Finding the pressure that gives Mg2TiSiO6 (R3) its target band gap

The question for Mg2TiSiO6 (R3) is at which pressure its band gap reaches 3.499 eV, within 0.007 eV. We answer it with PBE calculations in VASP. For this study, runs are limited to 0, 3, 6 and 9 GPa, with nothing in between.

Our first run is at 0 GPa. It comes out at 3.362 eV.

Too low at the very first setting, which was already at the edge of the range. So the search can only continue on one side, and 6 GPa is the next stop. It returns 3.459 eV.

The straight line through the two most recent runs hits the target around 8.5 GPa. At 9 GPa, the nearest available setting, we get 3.503 eV.

Good enough: it is inside the tolerance band around 3.499 eV, so no further runs are needed.

All of the runs mentioned so far are summarised below, in the sequence in which they were made.

```
pressure (GPa)  band gap (eV)
0                       3.362
6                       3.459
9                       3.503
```